The question was which of 12 crystals of 5 elements had an effective electron mass of 0.71 mₑ, within 0.02 mₑ. It was answered by PBEsol calculations in Quantum ESPRESSO 7.5, one candidate after another.

For each candidate, the band gap from earlier calculations is given here.

```
candidate      structure  band gap (eV)
SrZrHfPbO6         F-43m          3.023
Al4In6SbAs8P          P1          0.382
LaScTaNbO8           I-4          3.627
Mg3ZnCd2Se3S3       P31m          1.535
Al3Ga3Sb2As3P       P31m          0.879
YSc3Ga3In2N9        P31m          1.811
Na2ScH4ClO4       P4/nmm          4.476
CsPbIBrCl           Pmmm          1.279
BaSr2Al3Si3H3         R3          0.496
LiMg2Ag3C4O12         P1          1.725
BaSrHfSnO6         F-43m          4.044
Zn2AlGa2InO8          Pm          1.494
```

Earlier results for crystals of 5 elements showed that those with a larger band gap mostly had a larger effective electron mass. This guided the choice of candidates.

First, Al3Ga3Sb2As3P was calculated, giving 0.18 mₑ. Since the value was too low, LiMg2Ag3C4O12 was calculated next, as its band gap of 1.725 eV was larger. The result was 0.72 mₑ. With 0.72 mₑ, LiMg2Ag3C4O12 came within the tolerance, and the search stopped after two runs.